At which biaxial strain in the (0001) plane does the mean nearest-neighbour distance of Cs2TiF6 (P-3m1) reach 2.153 Å, within 0.001 Å? PBEsol calculations in Quantum ESPRESSO 7.5 answer this. Calculations are available only at the following settings: -1.5, -0.75, 0, +0.75 and +1.5 %.

At +0.75 %, the first run yields 2.158 Å.

The result is too high, and because stretching a crystal usually moves its atoms apart, the next setting is 0 %. It yields 2.153 Å. With this value inside the tolerance, the search is complete after two runs.